Which of 9 crystals of two elements has a volume per atom of 23.2 Å³, within 0.6 Å³? The volume per atom is calculated with PBE+D2 in ABINIT, one candidate at a time. The following table gives the known mean atomic mass for each candidate.

```
candidate    structure  mean atomic mass (u)
ZrB2            P6/mmm                  37.6
YB2             P6/mmm                  36.8
TiSi              Cmmm                  38.0
TiAs       zinc blende                  61.4
MgB2            P6/mmm                  15.3
TiB2            P6/mmm                  23.2
MoS2             P-3m1                  53.4
BN            P6_3/mmc                  12.4
CdSe          wurtzite                  95.7
```

In crystals of two elements, as earlier results show, the volume per atom is mostly larger where the mean atomic mass is higher. This points to which candidate to take.

Our first choice is TiB2, and its volume per atom is 8.4 Å³. To bring the value up, we pick a crystal whose mean atomic mass is higher: TiAs, at 61.4 u. The result is 23.0 Å³. This is the crystal we were looking for, so the search ends here.